Using PBEsol in Quantum ESPRESSO 7.5, we calculate the birefringence of PbTiO3 (P4mm) at several settings of the biaxial strain in the (001) plane, looking for the one that gives -0.067 within 0.002. Runs are available at -3.6, -2.4, -1.2 and 0 % and at no other settings.

Starting at -2.4 %, the calculation returns -0.086. Since the value is too low and one run gives no direction, we probe at -3.6 %. This gives -0.067. That result is close enough to -0.067, and we can stop.